Using HSE06@PBE in GPAW, the biaxial strain in the (001) plane was adjusted from run to run to bring the minimum direct gap of Pb2SO5 (C2/m) to 4.45 eV, within 0.01 eV. Structures were taken as relaxed with r2SCAN prior to the calculations reported here. The available settings are limited to -1, 0, +1 and +2 %.

The first run, at −1 %, gives 4.55 eV. The first run used a setting at one end of the available range, and its value was too high. Only settings on one side therefore remain, and the next is +1 %, which gives 4.46 eV. That lies close enough to 4.45 eV, and the search stops after two runs.